**Finding the thickness of a film with (11-20) faces that gives Mg2ZnCdS4 (P3m1) its wanted electron affinity**

We ask at which thickness of a film with (11-20) faces the electron affinity of Mg2ZnCdS4 (P3m1) reaches 3.434 eV, within 0.010 eV, and answer this with calculations using PBE in GPAW. We restrict the runs to 4, 6, 8.1 and 10.1 Å, and no intermediate settings are computed.

At 10.1 Å, the first calculation yields 3.726 eV.

With the first run at the edge of the range and its value too high, every remaining candidate lies on one side. The search turns to 8.1 Å and obtains 3.710 eV.

The direction is right, but the step falls short. At 6 Å, further along, we obtain 3.553 eV.

The last step goes the right way but not far enough, so the next run moves further, to 4 Å, and gives 3.438 eV.

This meets the target of 3.434 eV within the tolerance, so no further runs are needed.